## How the volume per atom of NaBr (rock salt) depends on share of Na replaced by Rb: status of the search

The aim of this search is the share of Na replaced by Rb that brings the volume per atom of NaBr (rock salt) to 26.4 Å³ within 0.7 Å³. All runs use PBEsol in VASP 6.6.1. My runs are restricted to 0, 25, 50, 75 and 100 %.

My first calculation was at 100 %. The result is 40.1 Å³.
Since the first value, taken at one end of the available settings, was too high, the remaining candidates all lie on a single side. Next comes 50 %, and it gives 34.3 Å³.
The direction was right, but the step was too short. The next run, further on at 25 %, gives 30.7 Å³.
I kept going in the same direction, to 0 %, since the last step was not large enough. This gave 26.0 Å³.
Since this is within the tolerance, no further runs were needed.